The aim is to find, among 11 films with (110) faces that contain arsenic, a crystal whose ionisation energy equals 5.20 eV to within 0.03 eV. Candidates are evaluated successively by PBEsol calculations with GPAW.

The mean nearest-neighbour distance of each candidate, known from earlier calculations, is listed below.

| candidate | crystal structure | film | mean nearest-neighbour distance (Å) |
|---|---|---|---|
| Al5As2P3(110) | – | 10 Å, As at the surface | 2.36 |
| GaAs(110) | zinc blende | 8.0 Å | 2.45 |
| In3As2P(110) | C222_1 | 5.7 Å | 2.56 |
| ZnSiAs2(110) | I-42d | 5.9 Å | 2.35 |
| In5Sb2As3(110) | – | 11 Å, Sb at the surface | 2.64 |
| MgGeAs2(110) | I-42d | 10.6 Å | 2.45 |
| AlAs(110) | zinc blende | 16.1 Å | 2.45 |
| CdGeAs2(110) | I-42d | 6.3 Å | 2.46 |
| CaYAsS(110) | P4/mmm | 8.5 Å | 2.81 |
| In2SbAs(110) | – | 9 Å, Sb at the surface | 2.65 |
| InAs(110) | zinc blende | 6.4 Å | 2.63 |

Among films with (110) faces that contain arsenic, previous calculations indicate that a larger mean nearest-neighbour distance generally accompanies a lower ionisation energy, and the selection is made accordingly.

1. The initial candidate, In3As2P(110), returns an ionisation energy of 4.76 eV.
2. With the result too low, GaAs(110) is selected for its smaller mean nearest-neighbour distance (2.45 Å). Its calculated value is 4.99 eV.
3. The linear estimate based on the preceding two results gives a mean nearest-neighbour distance of roughly 2.35 Å. We therefore calculate ZnSiAs2(110) (2.35 Å), the closest remaining candidate, and obtain 5.22 eV.

Accordingly, this is the crystal in question, and the search ends here.